Finding the strain along [100] under uniaxial stress that gives TiTaCo6 (P4/mmm) a set uniaxial stress

At which strain along [100] under uniaxial stress does TiTaCo6 (P4/mmm) reach a uniaxial stress of 5.025 GPa, within 0.700 GPa? PBEsol calculations in GPAW answer this. Runs can be made at -3, -1.5, +1.5 and +3 % only.

At -1.5 %: -3.494 GPa. The value is too low. Since more stretching needs more tensile stress, the next setting is +3 %, which gives 7.103 GPa. A linear estimate puts the target at about +2.1 %, so +1.5 % is next and gives 3.541 GPa. The target 5.025 GPa lies between the results for +1.5 % and +3 %, but neither is within the tolerance. Closest is +1.5 %, with 3.541 GPa. A straight line between the two reaches the target at about +2.1 %.